### Biaxial strain in the (0001) plane as a control on the band gap of ZrHfSeS3 (P3m1)

For ZrHfSeS3 (P3m1), we search for the biaxial strain in the (0001) plane that yields a band gap of 1.321 eV within 0.040 eV, running G0W0@PBE calculations in ABINIT 10.8.3. A prior relaxation with PBE+D3(BJ) supplies the crystal structures for these calculations. We restrict the runs to 0, +1.2, +2.4 and +3.6 %, and no intermediate settings are computed.

At +3.6 %, the first calculation yields 1.530 eV.
With the first run at the edge of the range and its value too high, every remaining candidate lies on one side. The search turns to +1.2 % and obtains 1.220 eV.
The two most recent runs define a straight line that meets the target at about +2.0 %. The run at +2.4 %, the nearest available setting, gives 1.402 eV.
The target of 1.321 eV falls between the results for +1.2 % and +2.4 %, and no setting lies between these two. Neither result is within the tolerance. The best available choice is +2.4 %, with 1.402 eV, while a straight line between the two results reaches the target at about +1.9 %.